This part of the work searches over biaxial strain in the (0001) plane for LaYAl2O6 (R32) until its mean nearest-neighbour distance matches 1.989 Å to within 0.002 Å, using PBEsol calculations in VASP. The available settings are -1.6, -0.8, 0, +0.8 and +1.6 %, and nothing in between can be run.

Starting from 0 %, we get 1.983 Å. Our current value is too low, and stretching a crystal usually moves its atoms apart. That tells us which side to search, so the next setting was +0.8 %, giving 1.992 Å. We have run out of settings to try. 0 % and +0.8 % sit next to each other and their results straddle 1.989 Å, but neither is close enough. The better of the two is +0.8 %, giving 1.992 Å. A linear estimate places the target near +0.53 %.